How the biaxial strain in the (001) plane sets the strain normal to the plane of Fe2Ni4PdPt (Pmmm)

To find the biaxial strain in the (001) plane for which the strain normal to the plane of Fe2Ni4PdPt (Pmmm) equals 0.96 % within 0.20 %, we run a series of PET-OMat-S calculations in UPET. The calculations are limited to a fixed set of settings, namely -2, -1, +1 and +2 %.

A first calculation at -2 % yields 1.65 %.
It is well established that a crystal that is stretched in a plane usually gets thinner across it. With the current value too high, the sensible next choice is +1 %, and it yields -1.13 %.
A linear estimate through the two most recent results points to about -1.3 %. At -1 %, the nearest setting available, we get 1.01 %.
The result falls within the tolerance, which completes the search in three runs.

For reference, every run described above is collected in the following table, in the order it was carried out.

```
strain (%),normal strain (%)
-2,1.65
1,-1.13
-1,1.01
```